Search among crystals that contain titanium for a target effective hole mass

We look for a crystal among 10 crystals that contain titanium with an effective hole mass of 3.326 mₑ, to within 0.080 mₑ. Each run covers one candidate, with PBE in GPAW.

Known band gap of the candidates, from earlier calculations:

<table>
<tr><th>candidate</th><th>band gap (eV)</th></tr>
<tr><td>KYTi2O6 (Amm2)</td><td>2.32</td></tr>
<tr><td>TiMnO3 (R-3)</td><td>1.31</td></tr>
<tr><td>Zr3Hf3Ti2O16 (C2)</td><td>3.36</td></tr>
<tr><td>Ti3Pt3SiGe2 (P3m1)</td><td>0.86</td></tr>
<tr><td>HfTiPb2O6 (Imm2)</td><td>2.41</td></tr>
<tr><td>Ba2Zr2TiPbO9 (P3m1)</td><td>2.55</td></tr>
<tr><td>BaTi3Pb2O9 (P3m1)</td><td>2.54</td></tr>
<tr><td>Ti2Ge3SnO9 (P4/mmm)</td><td>1.43</td></tr>
<tr><td>Hf3TiO8 (Pmm2)</td><td>2.64</td></tr>
<tr><td>TiO2 (Pbcn)</td><td>2.61</td></tr>
</table>

Earlier results for crystals that contain titanium show that those with a larger band gap mostly have a larger effective hole mass. This guides the choice.

1. TiMnO3 comes first and gives 2.608 mₑ.
2. The result is below the target, so the next candidate has a larger band gap. KYTi2O6, at 2.32 eV, gives 1.409 mₑ.
3. KYTi2O6 goes against the expected trend and lands further from the target, so more than band gap matters here. The search continues. Since the value is too low, we pick Hf3TiO8, whose band gap is larger at 2.64 eV. The result is 1.716 mₑ.
4. This is too low, so next is a crystal with a larger band gap: Zr3Hf3Ti2O16, with 3.36 eV. It gives 3.343 mₑ.

This is the crystal that was looked for, and the search ends.